The question is: what share of P replaced by Se brings the lattice parameter a of GaIn3P4 (Amm2) to 4.29 Å, to within 0.01 Å? The calculations use PBE in SIESTA. The available settings are 0, 6.25, 12.5 and 25 %. Values between them cannot be run.

Starting at 6.25 %, the calculation gives 4.20 Å. The value is below the target. With only one run we cannot tell which way to move, so we try 12.5 %. The result is 4.25 Å. The target is not yet reached, but the direction is correct. The next setting is 25 %, which gives 4.29 Å. The run at 25 % gives 4.29 Å and meets the target. In total, three runs were made.